The question taken up next concerns Sn (diamond): which thickness of a hydrogen-capped film with (110) faces gives it an electron affinity of 3.42 eV, to within 0.04 eV? It is settled by calculations with PBEsol in SIESTA 5.4.2. Calculations are available at 4.6, 6.9, 9.3 and 11.6 Å and at no other settings.

We begin at 6.9 Å, where the calculation yields 3.69 eV.
With only one value, and that one above the target, the direction of the next step is not yet known. A run at 9.3 Å is therefore added, giving 3.94 eV.
Going in the opposite direction, to 4.6 Å, gives 3.41 eV, since the previous step had led the wrong way.
With this result inside the tolerance, the search stops here, having taken three runs.